## Search among crystals that contain gallium for a target minimum direct gap

The search covers 12 crystals that contain gallium, with a target minimum direct gap of 0.547 eV and a tolerance of 0.040 eV. Calculations are made with LDA in CP2K 2026.2, one candidate at a time. The crystal structures were relaxed with r2SCAN+D3(BJ) before these calculations. The mean atomic mass, already known for each candidate, is listed below.

```
candidate	structure	mean atomic mass (u)
Ga2TeSe	P6_3mc	87
Ga3InS4	P3m1	57
Ga3InSe4	P3m1	80
GaInS2	P6_3mc	62
GaSe	P6_3/mmc	74
Ga4Se3S	Cm	68
Ga5In3Se6S2	P3m1	77
GaInO3	Cmc2_1	47
GaTe	C2/m	99
GaSe	P6_3mc	74
Ga3In3Te4Se2	Cm	102
GaB5N6	P-62m	17
```

For crystals that contain gallium, earlier calculations indicate that the minimum direct gap is mostly smaller where the mean atomic mass is higher. Candidates are selected with this in mind. A minimum direct gap of 1.545 eV is obtained for GaInO3, the first candidate. Too high. A higher mean atomic mass is chosen next, that of GaSe (P6_3/mmc) (74 u), which yields 0.699 eV. The linear estimate based on the last two results is a mean atomic mass of 79 u. Ga3InSe4, with 80 u, is the closest candidate left, and 0.431 eV is obtained. A straight line through the last two points meets the target at a mean atomic mass of about 77 u. The nearest remaining crystal is Ga5In3Se6S2 (77 u), which gives 0.543 eV. This crystal is therefore the one that was sought, and the search ends.